## Finding the share of O replaced by Se that gives BaO (rock salt) a target density

We look for the share of O replaced by Se that brings the density of BaO (rock salt) to 5.024 g/cm³, allowing a deviation of 0.050 g/cm³. Each run uses PBE in VASP. Keep in mind that the crystal can be computed at 0, 25, 50, 75 and 100 % only.

Starting at 25 %, we obtain 5.321 g/cm³. Since the result is too high and one point alone does not give a direction, a second run follows at 0 %. The result is 5.892 g/cm³. Since the result moved away from the target, the next setting is 50 %, in the opposite direction. It gives 5.041 g/cm³. Since this value lies within the tolerance, no further run is needed.